Finding the biaxial strain in the (0001) plane at which Mo2Se3S (P-6m2) has a desired minimum direct gap

To establish the biaxial strain in the (0001) plane at which the minimum direct gap of Mo2Se3S (P-6m2) equaled 1.57 eV to within 0.01 eV, a series of HSE06@PBE calculations was run in GPAW. The crystal structures had been relaxed with PBE+D3(BJ) before these calculations. Only the settings -1.5, -1, -0.5 and 0 % were available for the calculations.

The starting point was 0 %, with a result of 1.51 eV. With the first result too low at an end of the available range, all remaining candidates lay on a single side. -0.5 % was tried next and gave 1.57 eV. The target of 1.57 eV was thus met within the tolerance, and no further runs were made.